### Screening crystals that contain bismuth for a wanted maximum zone-centre phonon frequency without LO shift

This search goes through 12 crystals that contain bismuth to find one with a maximum zone-centre phonon frequency without LO shift of 496.48 cm⁻¹, within 20.00 cm⁻¹. The maximum zone-centre phonon frequency without LO shift is calculated for one candidate at a time, using SevenNet-l3i5 in SevenNet.

For each candidate, the bulk modulus is already known from earlier calculations:

\begin{tabular}{lr}
\hline
candidate & bulk modulus (GPa) \\
\hline
Sc2RuBiO6 (R3) & 142.41 \\
KBiF4 (R-3m) & 41.77 \\
LuGa2BiO6 (P-3m1) & 161.83 \\
KNb2BiO6 (P4/mmm) & 155.08 \\
Cs2Pb3Bi (R-3m) & 24.41 \\
AlInBiAs (R3m) & 40.67 \\
AlInBiP (P3m1) & 43.60 \\
LuYBi2O6 (P3m1) & 124.55 \\
KRu2BiO6 (Imm2) & 153.13 \\
Al4GaBi3O12 (R3) & 145.28 \\
ScTi2BiO6 (R3) & 143.20 \\
Pt4Bi7Sb (R3) & 87.45 \\
\hline
\end{tabular}

Earlier results for crystals that contain bismuth show that those with a higher bulk modulus mostly have a higher maximum zone-centre phonon frequency without LO shift. We use that to pick the next candidate. The first candidate is Pt4Bi7Sb, and its maximum zone-centre phonon frequency without LO shift comes out as 147.59 cm⁻¹. Since that falls short, we go for a higher bulk modulus. LuGa2BiO6, with a bulk modulus of 161.83 GPa, gives 661.60 cm⁻¹. Drawing a straight line through the last two points, the target should be near a bulk modulus of 137.94 GPa. We take Sc2RuBiO6 (142.41 GPa), the nearest one left, and get 553.26 cm⁻¹. A linear estimate from the last two results points to a bulk modulus of roughly 132.23 GPa. The closest remaining candidate is LuYBi2O6, at 124.55 GPa, which gives 491.80 cm⁻¹. So this crystal matches within the tolerance, and the search stops here.